**Looking through crystals of two elements for a given heat capacity at 300 K**

Which of 10 crystals of two elements has a heat capacity at 300 K of 24.03 J/(K·mol of atoms), within 0.10 J/(K·mol of atoms)? To find out, the heat capacity at 300 K is calculated with PET-OMAD-S in UPET 0.3.1 for one candidate at a time. For each candidate, the mean nearest-neighbour distance is already known from earlier calculations, and we list it below.

```
candidate     structure  mean nearest-neighbour distance (Å)
TeSe5                C2                                 2.48
Al2Ru            I4/mmm                                 2.58
CuRu            WC type                                 2.60
Ir2P       antifluorite                                 2.40
HfIr3        Cu3Au type                                 2.77
TiBe          CsCl type                                 2.52
ScIn3        Cu3Au type                                 3.14
V3Ge              Pm-3n                                 2.42
ZnRh          CsCl type                                 2.57
NiP2               Pa-3                                 2.21
```

The search is guided by a trend seen in earlier results for crystals of two elements, namely that those with a larger mean nearest-neighbour distance mostly also have a higher heat capacity at 300 K. We begin with ScIn3, whose heat capacity at 300 K comes out at 24.77 J/(K·mol of atoms). The result lies above the target, and we therefore turn to a crystal with a smaller mean nearest-neighbour distance: HfIr3, whose mean nearest-neighbour distance is 2.77 Å. It gives 24.39 J/(K·mol of atoms). The linear estimate from the last two results is a mean nearest-neighbour distance of about 2.42 Å. Among the remaining crystals, V3Ge, with 2.42 Å, is nearest, and its value is 23.40 J/(K·mol of atoms). Drawing a straight line through the last two results, we expect the target near a mean nearest-neighbour distance of 2.64 Å. The closest remaining candidate is CuRu (2.60 Å), which yields 24.02 J/(K·mol of atoms). This is close enough to the target of 24.03 J/(K·mol of atoms), so this is the crystal we set out to find.